We look for the pressure that brings the bulk modulus of ScSb (rock salt) to 83.97 GPa (tolerance 0.90 GPa), calculating with PBEsol in VASP. Only the settings 0, 1.5, 3 and 4.5 GPa are available for runs.

A first run at 4.5 GPa yields 89.46 GPa. 3 GPa is tried next and gives 83.75 GPa. It was the only direction left, because the first run used an extreme setting and its value was too high. The result lies within the tolerance, and the search ends after two runs. Between the runs, exactly 83.97 GPa corresponds to about 3.06 GPa.